Locating a target minimum direct gap among crystals of space group Pmc2_1

The question here is which of 13 crystals of space group Pmc2_1 has a minimum direct gap of 3.553 eV, within 0.200 eV. The minimum direct gap is calculated with HSE06@PBE in GPAW 26.7.0, one candidate at a time. All structures were first relaxed with r2SCAN and then used as they were. The following table gives the known mean atomic mass for every candidate.

```
candidate  mean atomic mass (u)
GaAlSb2                    85.1
HgSnH2O4                   48.2
CaF2                       26.0
SrCaC2O6                   24.8
ZnCdSeS                    72.2
WSnO5                      54.6
GaAlAs2                    61.6
MgZnO2                     30.4
ZnCdSe2                    83.9
HgSiH2O4                   36.8
HgGeH2O4                   42.4
TaNbO5                     50.6
LiHS                       13.3
```

Earlier results help here. Among crystals of space group Pmc2_1, those whose mean atomic mass is higher mostly have a minimum direct gap that is smaller, and this guides the choice. For TaNbO5, the first candidate, the result is 4.638 eV. The value lies above the target, so the next candidate should have a higher mean atomic mass. We choose GaAlAs2 (61.6 u) and obtain 1.753 eV. Joining the two most recent results by a straight line, the target should lie at a mean atomic mass of roughly 54.7 u. We therefore try WSnO5 (54.6 u) and obtain 3.623 eV. This crystal is the one we were looking for, found after three runs.